For PdPtSi (Pm), the volume per atom should reach 14.72 Å³, within 0.01 Å³. The task is to find the biaxial strain in the (001) plane at which this happens. Each run is a SevenNet-l3i5 calculation in SevenNet. The set of possible settings is 0, +0.75, +1.5 and +2.25 %, and no others can be run.

The search begins at 0 %. Here the result is 14.66 Å³. So far the result is too low. Since stretching a crystal usually gives it more volume, the next setting should be +0.75 %. The run with +0.75 % gives 14.73 Å³. This is within the tolerance. The search is complete.